The volume per atom of SrSiO3 (cubic perovskite) should reach 9.520 Å³, within 0.030 Å³. The pressure needed for this is found from PBEsol+D3 calculations in SIESTA 5.4.2. Calculations are available only at the following settings: 0, 5, 10 and 15 GPa.

A first run is made at 15 GPa. It gives 9.164 Å³.
The result is too low, and because pressure lowers the volume per atom, the next setting is 10 GPa. It yields 9.336 Å³.
The last two runs, joined by a straight line, meet the target at about 4.7 GPa. The run at 5 GPa, the nearest available, gives 9.524 Å³.
The result meets the target of 9.520 Å³ within the tolerance, so no further run is needed. The search took three runs.